Among 11 films that contain zirconium, which one reaches a density of states near the Fermi level of 0.86 states/eV per atom within 0.03 states/eV per atom? PBE calculations in VASP test one candidate at a time.

The mean nearest-neighbour distance of each candidate is known from earlier calculations and is listed below.

```
candidate,crystal structure,film,mean nearest-neighbour distance (Å)
ZrHf2C3(110),–,"10 Å, Zr at the surface",2.234
ZrSiGe(010),Fdd2,6.8 Å,2.637
Cs2ZrAsP(100),Immm,10.3 Å,2.923
ZrHfZn2(110),P4mm,6.5 Å,2.781
ZrWN2(11-20),P-6m2,3.7 Å,2.046
ZrNbZn2(010),Amm2,6.3 Å,2.627
ZrTa4C5(010),Immm,6.8 Å,2.184
ZrHfC2(10-10),R-3m,5.7 Å,2.141
ZrHf2CN2(10-10),P-3m1,8.4 Å,2.140
Zr3CN2(001),I4/mmm,20.9 Å,2.282
ZrTe(11-20),WC type,15.2 Å,2.908
```

Among films that contain zirconium, a larger mean nearest-neighbour distance has mostly gone with a higher density of states near the Fermi level in earlier results, and the search uses this as a guide.

For the first candidate, ZrHf2C3(110), the density of states near the Fermi level comes out as 0.33 states/eV per atom.

Too low, so the search moves to a larger mean nearest-neighbour distance. The choice is ZrTe(11-20), with 2.908 Å, which gives 0.50 states/eV per atom.

The value is too low. With a larger mean nearest-neighbour distance of 2.923 Å, Cs2ZrAsP(100) is next and gives 0.87 states/eV per atom.

Its result meets the target of 0.86 states/eV per atom within the tolerance, and the search among the crystals ends.